This section looks for the biaxial strain in the (11-20) plane at which the volume per atom of TiCoSi (P-62m) comes to 12.61 Å³ (to within 0.03 Å³). The calculations use PET-OMat-S in UPET. Calculations can be run only at the following settings: -3.6, -2.4, -1.2 and 0 %.

The first run, at 0 %, gives 12.97 Å³. The value so far is too high. Since stretching a crystal usually gives it more volume, the next setting to try is -1.2 %, which gives 12.79 Å³. A straight line through the last two runs reaches the target at about -2.4 %. The nearest available setting is -2.4 %, which gives 12.62 Å³. The value lies inside the tolerance, so the search finishes with three runs.